## Finding the strain along [010] under uniaxial stress that gives Nb3AlAgMo3 (Pmm2) the wanted mean nearest-neighbour distance

This search looks for the strain along [010] under uniaxial stress at which the mean nearest-neighbour distance of Nb3AlAgMo3 (Pmm2) equals 2.577 Å, with a tolerance of 0.001 Å. The calculations are done with PET-OMat-S in UPET 0.3.1. Runs can be performed at -1.2, 0, +1.2 and +2.4 % and at no other settings.

The search begins at +2.4 %, which gives 2.585 Å. So far the result is too high. It is known that stretching a crystal usually moves its atoms apart. The search therefore moves to +1.2 %, which gives 2.583 Å. The last step went the right way but not far enough. The next run, at 0 %, gives 2.580 Å. By a linear estimate from the two most recent runs, the target lies at about −1.2 %. At −1.2 %, the nearest available setting, the result is 2.577 Å. The search ends here, after four runs. The result is within the tolerance.

The table gives every run in order of execution.

\begin{tabular}{lr}
\hline
strain (\%) & mean nearest-neighbour distance (Å) \\
\hline
2.4 & 2.585 \\
1.2 & 2.583 \\
0 & 2.580 \\
-1.2 & 2.577 \\
\hline
\end{tabular}